# Following the Poisson's ratio of Ge2N2O (Cmc2_1) as the share of Ge replaced by Ti changes, up to the target value

Here the task is to find which share of Ge replaced by Ti gives Ge2N2O (Cmc2_1) a Poisson's ratio of 0.2996, within 0.0070, and PBEsol calculations in VASP do the work. We're limited here, because the only settings available for a run are 25, 50, 75 and 100 %.

First we try 75 %. That gives 0.3496. That's above the target. Since one run can't tell us the direction, we add a run at 25 %, which gives 0.2413. Drawing a straight line through the last two points puts the target near 52 %, so we go to 50 %, the closest available setting, and get 0.2997. That is within the tolerance of the target, so the search stops here.